Searching crystals that contain mercury for a target volume per atom

We search 12 crystals that contain mercury for one with a volume per atom of 29.46 Å³, within 0.50 Å³, and calculate each candidate in turn with MACE-MPA-0+D3(BJ) in MACE.

The known mean atomic mass of every candidate appears in the following table.

```json
[
  {"candidate": "MgZn2Hg3S6", "structure": "P3m1", "mean atomic mass (u)": 79.1},
  {"candidate": "CdHgSeS", "structure": "Pmm2", "mean atomic mass (u)": 106.0},
  {"candidate": "Hg4TeSO8", "structure": "P2", "mean atomic mass (u)": 77.9},
  {"candidate": "CdHgS2", "structure": "F-43m", "mean atomic mass (u)": 94.3},
  {"candidate": "CdHgS2", "structure": "Cm", "mean atomic mass (u)": 94.3},
  {"candidate": "CsRbMnHgF6", "structure": "P4_2/mmc", "mean atomic mass (u)": 58.8},
  {"candidate": "Zn2CdHgSe4", "structure": "Pm", "mean atomic mass (u)": 95.0},
  {"candidate": "Zn3Cd2HgS6", "structure": "P3m1", "mean atomic mass (u)": 67.8},
  {"candidate": "HgSe", "structure": "zinc blende", "mean atomic mass (u)": 139.8},
  {"candidate": "HgCdSe2", "structure": "P3m1", "mean atomic mass (u)": 117.7},
  {"candidate": "ZnCdHgTe3", "structure": "Cm", "mean atomic mass (u)": 126.9},
  {"candidate": "K2Hg2SbP", "structure": "P-6m2", "mean atomic mass (u)": 105.4}
]
```

We choose candidates using a trend from earlier results for crystals that contain mercury: where the mean atomic mass is higher, the volume per atom is mostly larger.

For Zn2CdHgSe4, the first candidate, we get 25.86 Å³.

Since the value is too low, we try CdHgSeS, which has a higher mean atomic mass (106.0 u). It gives 27.45 Å³.

From the last two points, a straight line gave about 119.9 u for the mean atomic mass at the target. HgCdSe2, with 117.7 u, was nearest among those left and gave 29.33 Å³.

This crystal meets the target of 29.46 Å³, so the search ends after three runs.